Setting the minimum direct gap of GaAsP2 (single layer) by adjusting the strain along a shortest lattice vector under uniaxial stress

Using PBEsol in SIESTA, I searched for the strain along a shortest lattice vector under uniaxial stress at which GaAsP2 (single layer) has a minimum direct gap of 0.370 eV, within 0.006 eV. Runs were only possible at -0.75, 0, +0.75 and +1.5 %, so the answer is limited to those points.

First try: 0 %, which gives 0.320 eV.
To see which way to go from a value that is too low, a second run at +0.75 % is needed. It gives 0.352 eV.
Drawing a straight line through the last two points puts the target near +1.17 %. At +1.5 %, the closest setting available, the result is 0.384 eV.
No setting hits the target. The target of 0.370 eV lies between the results for +0.75 % and +1.5 %, two neighbouring settings, but neither is within tolerance. The closest is +1.5 % at 0.384 eV, and a straight line between the two results reaches the target at about +1.17 %.